# Search over share of Hf replaced by Ti for a target volume per atom of HfO2 (P4_2/nmc)

The task was to determine at which share of Hf replaced by Ti HfO2 (P4_2/nmc) has a volume per atom of 9.80 Å³ to within 0.07 Å³. I answered it with PBEsol runs in VASP 6.6.1. Calculations can be carried out at 0, 25, 50, 75 and 100 % and at no other setting.

The first run, at 75 %, gave 10.02 Å³.

With the value too high and only one run done, I chose 100 % as a probe. It gave 9.67 Å³.

I found no setting that gives 9.80 Å³ within the tolerance. The settings 75 % and 100 % are adjacent, and their results lie on either side of the target without reaching it. Of the two, 100 % comes closest with 9.67 Å³. Interpolating linearly, the target would be reached at about 91 %.